Using VASP and PBE, we look for the share of Si replaced by Sn at which the calculated mean nearest-neighbour distance of Si (diamond) equals 2.384 Å, allowing a deviation of 0.030 Å. For this task, the runs have been set up at 0, 37.5, 62.5, 75 and 100 % and at no other settings.

At 37.5 %, where we start, the calculation gives 2.492 Å.
This is too high, and from a single run we cannot tell which way to go, so we make a second run at 62.5 %. It gives 2.674 Å.
The direction was wrong, so we move to the other side, to 0 %. The result is 2.368 Å.
This lies within the tolerance of the target, so the search ends here.

The table below lists every run described above, in the order in which it was carried out.

| share replaced (%) | mean nearest-neighbour distance (Å) |
|---|---|
| 37.5 | 2.492 |
| 62.5 | 2.674 |
| 0 | 2.368 |